### Target density within crystals of space group Pnma that contain oxygen

Using MACE-MPA-0+D3(BJ) in MACE 0.3.16, candidates from 13 crystals of space group Pnma that contain oxygen are calculated in turn to find a density of 5.59 g/cm³, within 0.20 g/cm³. The mean atomic mass is already known for every candidate and is listed below.

```
candidate  mean atomic mass (u)
LaTa3O9                    63.5
SrZrO3                     45.4
GdScO3                     50.0
SeO3                       31.7
Gd2Se2O                    97.7
HfO2                       70.2
MgSiO3                     20.1
Al2GeO5                    25.8
Y3NbO7                     42.9
SrHfO3                     62.8
Ti2O3                      28.7
YCrO3                      37.8
LaLuO3                     72.4
```

Guide for the choice: in earlier results for crystals of space group Pnma that contain oxygen, mean atomic mass and density mostly rise together, a higher mean atomic mass with a higher density.

1. The first candidate is GdScO3. Its density comes out as 6.66 g/cm³.
2. The value lies above the target. A lower mean atomic mass is called for, and YCrO3, at 37.8 u, gives 5.57 g/cm³.

That matches the target of 5.59 g/cm³ within the tolerance. Search done after two runs.